We want the biaxial strain in the (0001) plane at which Al2AsP (R3m) has an in-plane stress of 1.6 GPa, give or take 0.2 GPa. I used PBEsol in Quantum ESPRESSO to find it. At the moment the only settings I can compute are -1, -0.5, +0.5 and +1 %.

At +0.5 %, the first result is 0.8 GPa. The current value is too low. The relevant fact here is that more stretching needs more tensile stress. Following it, the next setting is +1 %. That run gives 1.7 GPa. This one is within the tolerance. The search is finished.